### Selecting a crystal with a set minimum direct gap from crystals that contain caesium

Which of 14 crystals that contain caesium has a minimum direct gap of 1.999 eV, within 0.100 eV? Candidates are calculated one at a time with RPBE in GPAW 26.7.0. The structures were relaxed beforehand with PBEsol.

Each candidate is listed with its known mean atomic mass:

```
candidate,structure,mean atomic mass (u)
CsCSN,Pnma,47.7
Cs2Pt3Se2S2,Fmm2,119.2
CsLiTa2O6,P4/mmm,59.8
CsBr2Cl,P4/mmm,82.0
CsCNO,Pnma,43.7
CsPbBr3,cubic perovskite,116.0
CsPbBr3,I4/mcm,116.0
CsPbBr3,Amm2,116.0
CsSeCN,Pnma,59.5
Cs2InAgBr6,Fm-3m,96.8
Cs3Rb5O4,R3m,74.2
CsTeCN,Pnma,71.6
Cs2Pb2Br3Cl3,P4mm,102.6
CsLuHf2O6,Pmm2,76.1
```

For crystals that contain caesium, the minimum direct gap is mostly smaller where the mean atomic mass is higher, according to earlier results. The next candidate is chosen on this basis.

First, CsPbBr3 (I4/mcm) is calculated. Its minimum direct gap is 1.792 eV. The result lies below the target, so the search moves to a lower mean atomic mass. Cs2Pb2Br3Cl3, at 102.6 u, gives 2.030 eV. This is the crystal being looked for. The search ends after two runs.